Finding the right pressure for a target mean nearest-neighbour distance in Sr2MoO4 (I4/mmm)

At which pressure does the mean nearest-neighbour distance of Sr2MoO4 (I4/mmm) come to 2.093 Å, within 0.001 Å? I tried to answer this with LDA calculations in SIESTA 5.4.2. I could only run the calculations at 0, 2, 4 and 6 GPa, so the answer has to come from those settings.

I started at 0 GPa and got 2.102 Å.

So far the value was too high. It is well established that pressure usually brings the atoms closer together, so the next setting to try was 2 GPa, and it gave 2.093 Å. This falls within the tolerance, and I stopped there.